The volume per atom of SiC (R3m) should come to 10.44 Å³, within 0.01 Å³. The strain along [1-100] under uniaxial stress that achieves this is sought with PBE in VASP. Runs are possible only at -1.5, -0.75, 0, +0.75 and +1.5 %.

The first run, at 0 %, gives 10.50 Å³. So far the result is too high, and stretching a crystal usually gives it more volume. That points to −0.75 %, which gives 10.44 Å³. This lies within the tolerance. Done in two runs.